## Target shear modulus: candidates among crystals with the spinel structure that contain oxygen

Using MACE with MACE-MPA-0, we calculate the shear modulus of 8 crystals with the spinel structure that contain oxygen one by one until one comes to 50 GPa, within 1 GPa. For each candidate, the volume per atom is known from earlier calculations and is shown below.

| candidate | volume per atom (Å³) |
|---|---|
| Al2CuO4 | 9.7 |
| Sc2CdO4 | 13.3 |
| Ga2CuO4 | 10.7 |
| CrIn2O4 | 13.7 |
| Cd2SnO4 | 14.4 |
| In2CuO4 | 13.2 |
| In2CdO4 | 14.5 |
| Mg2SiO4 | 9.8 |

In earlier results for crystals with the spinel structure that contain oxygen, the volume per atom and the shear modulus mostly moved in opposite directions, with a larger volume per atom matching a lower shear modulus. This informs which candidate comes next.

1. The first result, for In2CdO4, is 44 GPa.
2. The result falls short of the target. We move to a smaller volume per atom and take CrIn2O4 (13.7 Å³), which yields 34 GPa.
3. Contrary to the rule of thumb, the result for CrIn2O4 is further from the target. So the volume per atom does not fully determine the outcome. The search goes on. To raise the value, the next candidate has a smaller volume per atom. This is In2CuO4 at 13.2 Å³, giving 41 GPa.
4. The value is short of the target, so we pick Ga2CuO4, whose volume per atom is smaller at 10.7 Å³. The calculation gives 50 GPa.

That meets the target of 50 GPa within the tolerance. The search ends here, after four runs.